## Finding the strain along [11-20] under uniaxial stress that gives Al4Se3S (P3m1) a desired volume per atom

Calculations with PBE+D3(BJ) in CP2K are used to determine the strain along [11-20] under uniaxial stress at which Al4Se3S (P3m1) reaches a volume per atom of 23.551 Å³, allowing a deviation of 0.010 Å³. Calculations are available only at -1, -0.5, 0, +0.5 and +1 %, so the answer can be given only in terms of these settings.

A first calculation at +0.5 % gives a value of 23.753 Å³. The value obtained so far is too high, and since stretching a crystal usually gives it more volume, the next run was placed at −0.5 %, which gave 23.631 Å³.

The last two runs, joined by a straight line, suggest that the target lies at about −1.16 %. The next run therefore uses −1 %, the nearest setting available, and gives 23.553 Å³. With this value inside the tolerance, the search is complete, having taken three runs in total.